Target: a volume per atom of 18.090 Å³ for Ti2GeSnO8 (P3), within 0.200 Å³, set by pressure. Runs use r2SCAN in VASP. Calculations are available only at 0, 1.5, 3 and 6 GPa.

The search begins at 0 GPa, giving 22.745 Å³. So far the value is too high, and pressure lowers the volume per atom. This points to 3 GPa, which gives 19.357 Å³. Not far enough yet. Continuing to 6 GPa gives 18.048 Å³. This meets the target within the tolerance, and no further runs are needed. Between the runs, interpolation gives 18.090 Å³ at about 5.90 GPa.